**Tuning the minimum direct gap of WTeSe (single layer) by biaxial strain in its plane**

We looked for the biaxial strain in its plane at which WTeSe (single layer) has a minimum direct gap of 1.02 eV, to within 0.03 eV, using LDA in GPAW 26.7.0. Runs were only possible at 0, +1.2, +2.4 and +4.8 %.

The search began at +1.2 %. The result was 1.40 eV.

Too high. With only one point the direction was unclear, so we ran a second calculation at 0 %, which gave 1.56 eV.

Following a straight line through the last two points, the target should be reached near +4.0 %. We used +4.8 %, the nearest available setting, and obtained 1.03 eV.

With that, the target was met and the search was closed.